Reaching a target Debye temperature in CsI (CsCl type) by varying the share of Cs replaced by Rb

The task is to find the share of Cs replaced by Rb that brings the Debye temperature of CsI (CsCl type) to 121.85 K, within 0.60 K. Each run is a PBEsol calculation in VASP. Runs are available only at 0, 33.3, 66.7 and 100 %.

The first run, at 100 %, gives 129.64 K. The first run used an extreme setting. Its value is too high. Only settings on one side remain. The next run uses 66.7 %. It gives 123.81 K. The direction was correct. The step was too short. At 33.3 %, further along, the value is 120.71 K. No available setting meets the target of 121.85 K. The neighbours 33.3 % and 66.7 % bracket it. Both results miss by more than the tolerance. The nearer one is 33.3 %, at 120.71 K. Between the two, a straight line crosses the target near 46 %.